The task is to find the pressure that puts the Fermi velocity of SiGe2Pb (P3m1) at 4.305 ×10⁵ m/s, with a tolerance of 0.020 ×10⁵ m/s. We calculate with PBE, using GPAW 26.7.0. The available settings are 0, 1.5, 3, 4.5 and 6 GPa. There are no runs at any other setting.

At 6 GPa, the result is 4.572 ×10⁵ m/s.

Too high at an extreme setting means the search can only move one way. The next run uses 4.5 GPa and returns 4.515 ×10⁵ m/s.

On a straight line through the last two results, the target sits at about −1.0 GPa. At 0 GPa, the nearest setting, we get 4.152 ×10⁵ m/s.

A straight line through the last two runs reaches the target at about 1.9 GPa. The nearest available setting is 1.5 GPa, which gives 4.304 ×10⁵ m/s.

Inside the tolerance. The search finishes after four runs.